### Target band gap in crystals of space group Imm2 that contain phosphorus

The question is which of 10 crystals of space group Imm2 that contain phosphorus has a band gap of 0.73 eV, within 0.04 eV. The band gap is calculated with r2SCAN+D3(BJ) in GPAW, one candidate after the other. The crystal structures were relaxed with PBEsol before these calculations. Each candidate's mean atomic mass is already known. It is listed below.

| candidate | mean atomic mass (u) |
|---|---|
| Ga3AsP2 | 57.67 |
| Al2InAsP2 | 50.94 |
| In3AsP2 | 80.22 |
| Ga5As3P2 | 63.53 |
| Al3AsP2 | 36.30 |
| Al2GaAsP2 | 43.43 |
| AlIn2P3 | 58.26 |
| Ga3SbP2 | 65.48 |
| Ga3As2P | 65.00 |
| GaIn2AsP2 | 72.71 |

The choice follows a trend seen in earlier results for crystals of space group Imm2 that contain phosphorus. When the mean atomic mass is higher, the band gap is mostly smaller. The first candidate is Al2GaAsP2. Its band gap comes out as 1.79 eV. Too high. We pick a candidate with a higher mean atomic mass, GaIn2AsP2 (72.71 u). The result is 0.85 eV. The last two results give a linear estimate: a mean atomic mass of about 76.45 u. Of the candidates left, In3AsP2 is closest, at 80.22 u. It gives 0.73 eV. This crystal is the match. The search took three runs.